We search 10 crystals that contain antimony for a density of 5.70 g/cm³, within 0.20 g/cm³, using PBEsol calculations in Quantum ESPRESSO 7.5, one candidate after another.

The mean atomic mass of each candidate is already known and is listed below:

| candidate | mean atomic mass (u) |
|---|---|
| CaZn2Sb2 (P-3m1) | 83 |
| Sr4Sb2O (I4/mmm) | 87 |
| Ca12BiSb3P2O3 (Fmm2) | 55 |
| AlGa3SbP3 (P3m1) | 56 |
| Ga3In2Sb5 (I-4m2) | 105 |
| Hg2Sb2Te5 (P-3m1) | 143 |
| AlGa4Sb5 (R3m) | 91 |
| Ba6SbPN2 (P4/mmm) | 100 |
| NiSb (NiAs type) | 90 |
| LaAuSb2 (P4/nmm) | 145 |

Among crystals that contain antimony, earlier results show that a higher mean atomic mass mostly goes with a higher density. We use this to choose the next candidate.

First, Ba6SbPN2 is calculated, giving 5.33 g/cm³. That is too low, so the next candidate should have a higher mean atomic mass: Hg2Sb2Te5, with 143 u. It gives 8.08 g/cm³. Drawing a straight line through the last two results gives a mean atomic mass of about 106 u. The closest remaining candidate is Ga3In2Sb5, at 105 u, which gives 5.65 g/cm³. Here the search ends, since this is the crystal we wanted.